# A search over the strain along [010] under uniaxial stress for a chosen mean nearest-neighbour distance of Ta2Nb2AsP3 (C2)

This search aims to find the strain along [010] under uniaxial stress at which Ta2Nb2AsP3 (C2) attains a mean nearest-neighbour distance of 2.517 Å, to within 0.001 Å, using PBEsol calculations in VASP. Only the settings -3, -2, -1 and 0 % were available for the calculations, and any answer must be drawn from them.

At 0 %, the initial run gives 2.522 Å. The value so far was too high. Because stretching a crystal usually moves its atoms apart, the next run used -2 %, which gave 2.514 Å.

A straight line through the last two runs reaches the target at about -1.2 %. The nearest available setting is -1 %, which gives 2.518 Å. This meets the target of 2.517 Å within the tolerance, and the search stops.

The following table summarizes each of the runs described above, listed in the order they were made.

<table>
<tr><th>strain (%)</th><th>mean nearest-neighbour distance (Å)</th></tr>
<tr><td>0</td><td>2.522</td></tr>
<tr><td>-2</td><td>2.514</td></tr>
<tr><td>-1</td><td>2.518</td></tr>
</table>